**A search over the thickness of a film with (100) faces for a target surface energy of LiSiNO (Pca2_1)**

The target is a surface energy of 1.745 J/m² for LiSiNO (Pca2_1), with a tolerance of 0.005 J/m². The setting to be varied is the thickness of a film with (100) faces. All runs use r2SCAN in the unnamed code. Only the settings 5.2, 7.9, 10.5 and 13.1 Å can be computed. Values between them are not available.

A first calculation at 10.5 Å yields 1.759 J/m². The value is above the target. The direction to move is not yet known, so we try 13.1 Å. The result is 1.761 J/m². The direction was wrong. We reverse and try 7.9 Å, which yields 1.747 J/m². This is within the tolerance. No further run is needed.